Among crystals of space group I-4m2, a crystal with the right band gap

Among 12 crystals of space group I-4m2, the search looks for one whose band gap comes to 2.743 eV, give or take 0.200 eV, calculating candidates one by one with HSE03 in VASP 6.6.1. The geometry of each crystal came from an earlier relaxation with PBEsol, a method other than the one used for the values here.

Each candidate comes with a known mean atomic mass, collected in the table below.

| candidate | mean atomic mass (u) |
|---|---|
| GaIn4As4P | 85.97 |
| Zn2HgTe2Se | 110.92 |
| GaIn2As3 | 87.35 |
| YTaGe2O8 | 45.26 |
| ZrTiSe4 | 75.83 |
| Ga2InAs3 | 79.84 |
| Mg2CdS3 | 42.87 |
| Ga2InSb3 | 103.26 |
| TiSnO4 | 38.43 |
| Ga2InP3 | 57.86 |
| Zn2CdS3 | 56.56 |
| LaYV2O8 | 38.14 |

Earlier results for crystals of space group I-4m2 offer a useful guide: among them, a higher mean atomic mass mostly goes with a smaller band gap. That pattern shapes the choice of which candidate to try.

The first candidate is GaIn2As3, and its band gap comes out at 0.436 eV. The value lies below the target. A lower mean atomic mass is needed, and Zn2CdS3, with 56.56 u, gives 2.634 eV. This result is close enough to the target of 2.743 eV, which makes this crystal the one sought.